Among 11 crystals of space group R-3m, the one with a maximum zone-centre phonon frequency without LO shift of 612.8 cm⁻¹ is to be found, to within 20.0 cm⁻¹. The candidates are calculated one at a time in MACE with MACE-MPA-0+D3(BJ). From earlier calculations, the volume per atom is already available for every candidate. These values are shown below.

```
candidate	volume per atom (Å³)
Bi2Te3	33.9
Li7Cu2N3	10.5
Cu3AgO2	13.9
NaTlSe2	24.6
Bi2Se3	28.3
LiAgCl2	18.6
YScAl2N4	10.4
Mg4Zn3O7	9.6
HfIN	20.5
Bi2S3	25.8
La2GeCl2	29.3
```

From earlier results it is known that, for crystals of space group R-3m, the maximum zone-centre phonon frequency without LO shift is mostly lower when the volume per atom is larger. This rule, which is limited to crystals of space group R-3m, is followed here.

To begin with, the maximum zone-centre phonon frequency without LO shift of Bi2S3 is calculated. It is 270.5 cm⁻¹. The value is too low. The next candidate is therefore Cu3AgO2, whose volume per atom of 13.9 Å³ is smaller, and 607.2 cm⁻¹ is found for it. Since the result is close enough to the target, 612.8 cm⁻¹, this crystal is taken as the answer.